**Finding a target elastic constant C12 among crystals with the rock-salt structure**

Calculations in VASP 6.6.1 with r2SCAN give the elastic constant C12 of one candidate at a time. The search covers 10 crystals with the rock-salt structure. The target is 62.29 GPa, within 2.00 GPa. The mean nearest-neighbour distance of every candidate is known from earlier calculations. Here they are.

| candidate | mean nearest-neighbour distance (Å) |
|---|---|
| YN | 2.45 |
| BaS | 3.23 |
| AgCl | 2.77 |
| BaTe | 3.54 |
| AgBr | 2.89 |
| AgI | 3.06 |
| TiP | 2.49 |
| YO | 2.40 |
| ThTe | 3.16 |
| EuSe | 3.05 |

Among crystals with the rock-salt structure, a larger mean nearest-neighbour distance mostly goes with a lower elastic constant C12. Earlier results show this. We use it to pick the next candidate.

The search begins with AgI. It gives 29.96 GPa. That is too low. So a crystal with a smaller mean nearest-neighbour distance comes next: TiP, whose mean nearest-neighbour distance is 2.49 Å. It gives 48.08 GPa. Below target, so the search turns to a smaller mean nearest-neighbour distance. YO has 2.40 Å and gives 63.48 GPa. The result matches 62.29 GPa within the tolerance. The search among the crystals stops here.